# Matching a target change in volume per atom within indium-doped crystals

Question: which of the 14 indium-doped crystals reaches a change in volume per atom of 1.28 %, within 0.09 %? It is answered by calculating one candidate at a time with CHGNet 0.3.0 in the chgnet package.

Known distances to the site's neighbours of the candidates, from earlier calculations, are listed below.

| candidate | crystal structure | defect | mean distance to neighbours (Å) |
|---|---|---|---|
| GaP | zinc blende | In-doped, cell of 32 atoms | 2.538 |
| Sc4AlN5 | R-3m | In-doped, cell of 40 atoms | 2.246 |
| Cd3Hg2Te3Se2 | R3m | In-doped, cell of 30 atoms | 2.870 |
| ZnSiN2 | R3m | In-doped, −1% biaxial strain in the (0001) plane, cell of 28 atoms | 2.125 |
| BaSrTi2O6 | P4mm | In-doped, cell of 40 atoms | 2.154 |
| MnCd3S4 | I-42m | In-doped, cell of 32 atoms | 2.548 |
| Ga2CdTe4 | I-4 | In-doped, cell of 35 atoms | 2.867 |
| ScZn3AlO6 | R3m | In-doped, cell of 44 atoms | 2.097 |
| Li2MgCdAg4 | R-3m | In-doped, cell of 32 atoms | 2.891 |
| PbTe | rock salt | In-doped, cell of 32 atoms | 3.165 |
| CdSnO3 | R32 | In-doped, cell of 30 atoms | 2.227 |
| V2Mn2O7 | C2/m | In-doped, cell of 33 atoms | 2.199 |
| Zr3GeO8 | I-42m | In-doped, cell of 24 atoms | 2.279 |
| Al2GaAs3 | Imm2 | In-doped, cell of 30 atoms | 2.660 |

Earlier results for indium-doped crystals show that those with a larger distance to the site's neighbours mostly have a smaller change in volume per atom. This guides the choice of the next candidate.

1. The search begins with In-doped MnCd3S4, which gives 0.21 %.
2. That is too low, so a crystal with a smaller distance to the site's neighbours comes next: In-doped V2Mn2O7, with a distance to the site's neighbours of 2.199 Å. It gives 1.36 %.

Match found. The search is complete after two runs.